**Which of the crystals that contain gold has the required elastic constant C12?**

Among 13 crystals that contain gold, which one has an elastic constant C12 equal to 215.18 GPa, to within 3.00 GPa? We answer this by calculating the elastic constant C12 of candidates in turn, using PET-OMat-S in UPET. From earlier calculations, the formation energy of each candidate is already known, as listed below.

<table>
<tr><th>candidate</th><th>structure</th><th>formation energy (eV/atom)</th></tr>
<tr><td>AgAu3Pd</td><td>P3m1</td><td>0.0896</td></tr>
<tr><td>Au3Sn2Sb4</td><td>P-3m1</td><td>−0.0190</td></tr>
<tr><td>FeNiAu2</td><td>P4/mmm</td><td>0.1288</td></tr>
<tr><td>Co3Au3Sn2</td><td>P-6m2</td><td>0.1821</td></tr>
<tr><td>In4NiAu</td><td>P4/mmm</td><td>−0.1920</td></tr>
<tr><td>InAgAu3</td><td>P3m1</td><td>−0.0840</td></tr>
<tr><td>Au2Pb</td><td>cubic Laves</td><td>−0.0859</td></tr>
<tr><td>FeAuTe2</td><td>P-3m1</td><td>0.0620</td></tr>
<tr><td>AuBi</td><td>NiAs type</td><td>−0.0432</td></tr>
<tr><td>CdAu5</td><td>F-43m</td><td>−0.0012</td></tr>
<tr><td>GaCu2Au</td><td>Heusler</td><td>−0.0824</td></tr>
<tr><td>GaAuRe2</td><td>P4/mmm</td><td>0.4937</td></tr>
<tr><td>Li4InAuGe2</td><td>R-3m</td><td>−0.3214</td></tr>
</table>

Previous results for crystals that contain gold suggest that a higher formation energy generally accompanies a higher elastic constant C12. The choice of candidate is guided by this.

For the first candidate, AgAu3Pd, we obtain an elastic constant C12 of 116.76 GPa. The result is below the target. The next candidate should have a higher formation energy, and GaAuRe2, at 0.4937 eV/atom, gives 217.19 GPa. This is the crystal we were looking for, so the search ends here.